Here the task is to find the biaxial strain in the (001) plane that brings the Debye temperature of GeO2 (rutile) to 731.04 K, with a tolerance of 1.00 K. The runs are done with PBEsol in Quantum ESPRESSO. The runs I have available cover -1.5, -0.75, 0, +0.75 and +1.5 % and nothing in between.

I begin at 0 %, which gives 723.75 K.
The value is too low. With only one run I cannot yet tell in which direction to move, so I make a second run at −0.75 %, which gives 730.57 K.
The result lies within the tolerance of the target, so I am done after two runs.